# Picking a crystal from antimony-doped crystals by its substitution energy

Among 12 antimony-doped crystals, I wanted one with a substitution energy of 6.7 eV, to within 0.3 eV. The substitution energy was calculated with r2SCAN+rVV10 in the unnamed plane-wave code for one candidate at a time. For each candidate, the change in volume per atom from earlier calculations is as follows.

| candidate | crystal structure | defect | change in volume (%) |
|---|---|---|---|
| ZnSiN2 | Pna2_1 | Sb-doped, cell of 32 atoms | 4.00 |
| WMoTe4 | P-6m2 | Sb-doped, cell of 24 atoms | -1.44 |
| GaP | zinc blende | Sb-doped, cell of 54 atoms | 1.36 |
| Ir5Sn7 | I4mm | Sb-doped, cell of 36 atoms | 0.16 |
| SnPb5Te4S2 | Pm | Sb-doped, cell of 24 atoms | -0.74 |
| Ge2As2Te5 | P-3m1 | Sb-doped, cell of 36 atoms | 0.71 |
| WMo2Te4Se2 | P-6m2 | Sb-doped, cell of 36 atoms | 3.09 |
| Li2MgBi | P4/mmm | Sb-doped, cell of 32 atoms | -0.86 |
| Ag3SeNO3 | R3c | Sb-doped, cell of 32 atoms | 0.58 |
| Al4C3 | R-3m | Sb-doped, cell of 63 atoms | 3.94 |
| SiBi4Te7 | P-3m1 | Sb-doped, cell of 48 atoms | -0.16 |
| Ge2Sn4Te3Se3 | Pm | Sb-doped, cell of 24 atoms | 1.36 |

Among antimony-doped crystals, a larger change in volume per atom has mostly gone with a higher substitution energy in earlier results, so I let that guide which candidate to try. I started with Sb-doped GaP, which gives 1.2 eV. Too low. I moved to Sb-doped ZnSiN2, whose change in volume per atom is larger at 4.00 %, and got 6.6 eV. That matches the target of 6.7 eV within the tolerance, so this crystal is the one, found after two runs.